The target is a band gap of 1.13 eV, within 0.20 eV. There are 12 crystals with the zinc-blende structure to choose from. Candidates are calculated one by one, using PBEsol in the unnamed plane-wave code. No calculation is needed for the mean atomic mass. It is known for every candidate, as listed.

| candidate | mean atomic mass (u) |
|---|---|
| MgTe | 76 |
| HfSi | 103 |
| CuCl | 49 |
| MoBi | 152 |
| PbSe | 143 |
| HfN | 96 |
| BiP | 120 |
| GaSb | 96 |
| AlN | 20 |
| LiCl | 21 |
| HgSe | 140 |
| BN | 12 |

Among crystals with the zinc-blende structure, a higher mean atomic mass mostly goes with a smaller band gap. Earlier results show this. We use it to pick the next candidate. First comes GaSb. Its result is 0.00 eV. This lies below the target. A lower mean atomic mass should help. CuCl is taken next, with a mean atomic mass of 49 u. The result is 0.55 eV. The value falls short. So the search moves to a lower mean atomic mass. Next is LiCl, with 21 u. It yields 5.88 eV. The search ends here without a match. The results so far and the guiding rule place the wanted mean atomic mass between 21 u and 49 u. No untried candidate falls in that range. The closest result came from CuCl, with 0.55 eV.